## Finding the strain along [11-20] under uniaxial stress that gives Ga6In2Se5S3 (P3m1) a target minimum direct gap

At which strain along [11-20] under uniaxial stress does the minimum direct gap of Ga6In2Se5S3 (P3m1) come to 0.90 eV, within 0.01 eV? We answer this with PBE+D3(BJ) calculations in GPAW 26.7.0. Runs are available at -1.6, -0.8, 0, +0.8 and +1.6 % and at no other setting.

Our first run uses −0.8 % and returns 0.84 eV. Since the value falls short of the target and one run gives no direction, we add a run at −1.6 %. It returns 0.90 eV. That meets the target of 0.90 eV within the tolerance, and the search stops after two runs.